Which of these 12 crystals that contain zinc has a bulk modulus of 164 GPa, within 5 GPa? We calculate the bulk modulus with PBEsol in the unnamed plane-wave code, one candidate at a time.

From earlier calculations we already know the mean nearest-neighbour distance of every candidate. These values are collected in the following table.

| candidate | structure | mean nearest-neighbour distance (Å) |
|---|---|---|
| Mg5Zn2O7 | C2/m | 2.099 |
| ZnHgSe2 | Pna2_1 | 2.491 |
| MgZnGe2O6 | R3 | 1.903 |
| Zn3CdSiSnO8 | R3m | 1.893 |
| Zn3CdS2O2 | Amm2 | 2.080 |
| ZnGeO3 | R-3 | 1.903 |
| Zn2SeO | P-4m2 | 2.167 |
| ZnFe2Co4Si | P4/mmm | 2.401 |
| Mg5ZnSe6 | P4/mmm | 2.684 |
| K2ZnCdP2 | P-6m2 | 2.778 |
| ZnSnBiP | I2_12_12_1 | 2.513 |
| Zn2Hg2Te3S | Pmm2 | 2.555 |

The search is guided by a trend seen in earlier results for crystals that contain zinc, where a larger mean nearest-neighbour distance mostly goes with a lower bulk modulus.

We begin with Zn2SeO, which gives 94 GPa. Too low. We therefore choose Zn3CdSiSnO8, with a smaller mean nearest-neighbour distance of 1.893 Å, and obtain 165 GPa. This result agrees with 164 GPa within the tolerance, and the search ends with this crystal after two runs.